Share of Te replaced by S that gives HgTe (zinc blende) the wanted volume per atom

At which share of Te replaced by S does the volume per atom of HgTe (zinc blende) come to 34.8 Å³? The answer is found by calculations with PBEsol in the unnamed plane-wave code. A deviation of up to 0.5 Å³ is accepted. The available settings are limited to 0, 25, 50, 75 and 100 %.

The first run is at 100 %. It gives 25.4 Å³.

An extreme setting was used first. Its result is too low. This leaves the settings on one side only. The workflow selects 50 % from them and obtains 29.7 Å³.

The direction was right, but the step was too small. A run at 25 %, further along, follows. The result is 32.1 Å³.

The change moved the value toward the target without reaching it. The next run continues in the same direction, at 0 %. It gives 34.5 Å³.

This value lies within the tolerance. The search is complete after four runs.